### Searching among niobium-doped crystals that contain oxygen for a target change in volume per atom

Which of 11 niobium-doped crystals that contain oxygen has a change in volume per atom of 0.5 %, within 0.1 %? The change in volume per atom is calculated for one candidate at a time, with r2SCAN in the unnamed code. Earlier calculations give the distance to the site's neighbours for each candidate, as shown below.

\begin{tabular}{lrrr}
\hline
candidate & crystal structure & defect & mean distance to neighbours (Å) \\
\hline
BiVO4 & I4\_1/a & Nb-doped, cell of 24 atoms & 1.87 \\
Ba2ZrHfO6 & P4/mmm & Nb-doped, cell of 40 atoms & 2.05 \\
SrTi2PbO6 & Pmm2 & Nb-doped, cell of 40 atoms & 2.00 \\
Zr3HfO8 & I-42m & Nb-doped, cell of 48 atoms & 2.00 \\
Ba4Ta2O9 & P6\_3/m & Nb-doped, cell of 30 atoms & 1.88 \\
Y2O3 & C2/m & Nb-doped, cell of 30 atoms & 2.31 \\
Si3GeO8 & Cmmm & Nb-doped, cell of 48 atoms & 1.99 \\
MnSnO3 & R-3 & Nb-doped, cell of 40 atoms & 2.06 \\
ZrHf3O8 & Amm2 & Nb-doped, cell of 24 atoms & 2.00 \\
IrO2 & P4\_2/mnm & Nb-doped, cell of 24 atoms & 1.98 \\
ZrTiO4 & C2/m & Nb-doped, cell of 36 atoms & 1.97 \\
\hline
\end{tabular}

Among niobium-doped crystals that contain oxygen, a larger distance to the site's neighbours has mostly been found together with a smaller change in volume per atom in earlier results. The search makes use of this.

We begin with Nb-doped MnSnO3, which gives -0.1 %. Since the value lies below the target, Nb-doped SrTi2PbO6 follows, with its smaller distance to the site's neighbours of 2.00 Å. It yields 0.5 %. This agrees with the target of 0.5 % within the tolerance, which identifies the crystal sought after two runs.